We seek the biaxial strain in the (001) plane at which the mean nearest-neighbour distance of CdTe (zinc blende) comes to 2.8302 Å, within 0.0009 Å. Each run is a calculation with PET-OMAD-S in UPET. The settings open to calculation are 0, +1, +2 and +3 %.

At 0 %, the calculation yields 2.8129 Å.

The value so far is too low. It is known that stretching a crystal usually moves its atoms apart. The next setting is therefore +2 %, on the side this points to. It gives 2.8251 Å.

A straight line through the last two runs reaches the target at about +2.8 %. The nearest available setting is +3 %, and it gives 2.8305 Å.

This meets the target of 2.8302 Å within the tolerance. The search stops after three runs.

The following table gathers the runs just described. Their order is the order of execution.

| strain (%) | mean nearest-neighbour distance (Å) |
|---|---|
| 0 | 2.8129 |
| 2 | 2.8251 |
| 3 | 2.8305 |